Goal: the biaxial strain in the (100) plane at which the volume per atom of Ti4TaC5 (I4/mmm) reaches 10.33 Å³, within 0.02 Å³. Calculations use PBE in SIESTA. The choice is limited to -0.8, 0, +0.8 and +1.6 %. Runs at other settings are not possible.

The first run is at +1.6 %. It gives 10.70 Å³. The value so far is too high. It is known that stretching a crystal usually gives it more volume. So the next setting is 0 %. It gives 10.45 Å³. Drawing a straight line through the two latest runs points to about −0.77 %. So the next run is at −0.8 %, which gives 10.33 Å³. This lies within the tolerance. The search ends.

All runs are listed below in the order they were made.

| strain (%) | volume per atom (Å³) |
|---|---|
| 1.6 | 10.70 |
| 0 | 10.45 |
| −0.8 | 10.33 |